This section searches 11 crystals that contain indium for a maximum zone-centre phonon frequency without LO shift of 352 cm⁻¹ within 7 cm⁻¹. Each candidate is calculated in turn with GFN1-xTB in tblite 0.8.0.

Previous calculations already determine the mean nearest-neighbour distance for every candidate, which the table summarises.

```
candidate          mean nearest-neighbour distance (Å)
In7As2P5 (C2)                                     2.59
In7As6P (R3)                                      2.61
InB3P4 (P-43m)                                    2.13
AlGa2In3P6 (P31m)                                 2.44
Al3In3AsP5 (P3m1)                                 2.46
AlGaIn4P6 (P3m1)                                  2.49
In6As5N (P3m1)                                    2.52
In4As3P (I-42m)                                   2.60
Ga2In5SbAs6 (R3m)                                 2.57
Ga3InSbAs3 (Cm)                                   2.49
In5AsP3N (Cm)                                     2.45
```

Earlier results for crystals that contain indium show that those with a larger mean nearest-neighbour distance mostly have a lower maximum zone-centre phonon frequency without LO shift. This guides the choice of candidates.

For the first candidate, In6As5N, the calculation yields 434 cm⁻¹. This is too high, so we turn to a crystal with a larger mean nearest-neighbour distance: In7As6P, with 2.61 Å, which gives 326 cm⁻¹. A linear estimate from the last two results places the target near a mean nearest-neighbour distance of 2.59 Å. The nearest remaining candidate is In7As2P5 (2.59 Å), which yields 348 cm⁻¹. The value lies within the tolerance, so this is the crystal in question and no further candidates need checking.